# A target density for Cs2Pd3Se4 (Fmmm): search over the share of Pd replaced by Pt

The share of Pd replaced by Pt is sought at which the density of Cs2Pd3Se4 (Fmmm) reaches 6.2 g/cm³, within 0.1 g/cm³. This is answered by calculations with r2SCAN in GPAW. The runs are limited to 0, 33.3, 66.7 and 100 %.

The search is started at 66.7 %. The result is 6.7 g/cm³. Too high a value is obtained. One run does not show the direction. A second run is therefore made at 33.3 %, with 6.2 g/cm³. The target of 6.2 g/cm³ is therefore reached within the tolerance. The search stops here.